From 12 films that contain tellurium, a crystal is to be identified whose electron affinity is 3.519 eV, within 0.080 eV. The electron affinity is obtained one candidate at a time from r2SCAN calculations in GPAW.

Earlier calculations provide the band gap for every candidate, as shown below.

```
candidate,crystal structure,film,band gap (eV)
BaTeO3(001),P2_1/m,20.3 Å,3.08
AgInTe2(110),I-42d,6.8 Å,1.27
MgHg2Te2S(11-20),P3m1,8.9 Å,1.46
GeTe(11-20),R3m,8.4 Å,0.81
Cd2TeSe(100),P4/nmm,8.3 Å,1.31
Sn3TeSe2(11-20),P-3m1,4.4 Å,1.29
Cs2TeI6(111),Fm-3m,6.7 Å,1.96
Mg5Te3Se2(100),C2/m,4.6 Å,2.07
MgCd2Te2Se(010),Cm,11.2 Å,2.13
K2Te(111),antifluorite,4.8 Å,2.47
Tl2CdGeTe4(100),I-42m,8.3 Å,1.24
InTlTe2(101),I4/mcm,10.9 Å,1.11
```

The choice is guided by earlier results for films that contain tellurium: where the band gap is larger, the electron affinity mostly takes a smaller value. The first candidate is Cd2TeSe(100), whose electron affinity comes out as 3.760 eV. The value is too high. Taking MgHg2Te2S(11-20) next, whose band gap is 1.46 eV and thus larger, gives 4.194 eV. The rule of thumb fails for MgHg2Te2S(11-20), whose result moved away from the target. The band gap is thus not decisive on its own, and further candidates are calculated. To lower the result, the search moves to a larger band gap: Cs2TeI6(111), with 1.96 eV, gives 4.066 eV. The result lies above the target. The next choice is therefore K2Te(111), whose band gap of 2.47 eV is larger. Its result is 1.046 eV. A straight line through the last two results puts the target at a band gap of about 2.05 eV. Of the crystals left, Mg5Te3Se2(100) comes nearest, with 2.07 eV. It gives 3.520 eV. This crystal is therefore the one sought, and the search ends.